To establish the strain along [110] under uniaxial stress that gives InCdTeSe (P4/mmm) a mean nearest-neighbour distance of 2.927 Å, within 0.001 Å, a series of PBE+D4 calculations is run in CP2K. Calculations are available only at 0, +1.5, +3 and +4.5 %.

The search begins at +1.5 %, where the result is 2.941 Å. The value lies above the target, but with only one point the direction in which to proceed is undetermined. A run at +3 % gives 2.933 Å.

A straight line through the last two runs reaches the target at about +4.1 %. The nearest available setting lies at +4.5 %, where the result is 2.926 Å. The result meets the target of 2.927 Å within the tolerance, so the search stops after three runs.

A complete list of the runs, in the order in which they were made, is given in the table below.

| strain (%) | mean nearest-neighbour distance (Å) |
|---|---|
| 1.5 | 2.941 |
| 3 | 2.933 |
| 4.5 | 2.926 |